Matching a target band gap within crystals that contain yttrium

This search covers 11 crystals that contain yttrium. The target band gap is 4.1 eV, within 0.2 eV. Candidates are calculated one after the other with PBEsol in Quantum ESPRESSO.

For each candidate, earlier calculations provide the formation energy. These values are listed below.

```
candidate,structure,formation energy (eV/atom)
Y2O3,Ia-3,-3.679
Y2ScInN4,P4mm,-1.380
YAl4InN6,P3m1,-1.116
YAg2B2C,I4/mmm,-0.108
Y2MgB6,R-3m,-0.432
Y2MgGe2,P4/mbm,-0.856
La2YCu3O6,C2/m,-2.352
Li4YTaO6,C2,-2.708
YAl2InN4,Pmm2,-0.946
Y2InN3,I4/mmm,-1.196
LiY6In,P-6m2,-0.056
```

For crystals that contain yttrium, earlier results link formation energy and band gap. A higher formation energy mostly comes with a smaller band gap. The choice below follows this. Run 1 is for Y2ScInN4. It gives 0.3 eV. Below the target. Next candidate: Y2O3, with a lower formation energy of -3.679 eV/atom. Result: 4.1 eV. It meets the target of 4.1 eV within the tolerance. The search stops after two runs.